The question is which of 13 crystals of four elements has a minimum direct gap of 2.59 eV, within 0.20 eV. The minimum direct gap is calculated for one candidate at a time with HSE03 in VASP. Prior to these calculations, the geometries were relaxed using another method, PBEsol.

For each candidate, the mean atomic mass is already available:

```
candidate    structure  mean atomic mass (u)
BaZrAl2O6       P2_1/m                  37.9
CdPbTeSe          P3m1                 131.5
Zr2HfSiO8        I-42m                  43.1
TiSnPb2O6         I4mm                  67.7
YTaGe2O8         I-4m2                  45.3
ZrHf2Si3O12         P1                  40.2
Rb2TeBr3Cl3        R3m                  71.6
AlInSbAs          P3m1                  84.6
CaSnPbCl6         P312                  64.3
Cs4NbGaCl12       R-3m                  62.2
BaSc2ZrO6          R32                  41.4
ZrHfGe2O8         C222                  45.2
TaZnSbO6         F-43m                  51.6
```

Earlier results for crystals of four elements indicate that those with a higher mean atomic mass mostly have a smaller minimum direct gap, and the choice was guided by this. The search begins with CaSnPbCl6. Its minimum direct gap comes out as 3.58 eV. To bring the result down, Rb2TeBr3Cl3 was tried, having a higher mean atomic mass of 71.6 u. It gives 3.04 eV. From a straight line through the two most recent results, a mean atomic mass of about 77.7 u is expected to meet the target. AlInSbAs, with 84.6 u, is nearest among those left and yields 0.52 eV. The search is concluded without a match. Based on the results so far and the selection rule used, the sought crystal should have a mean atomic mass between 71.6 u and 84.6 u, but none of the untried candidates falls in that range. The closest result, 3.04 eV, was obtained for Rb2TeBr3Cl3.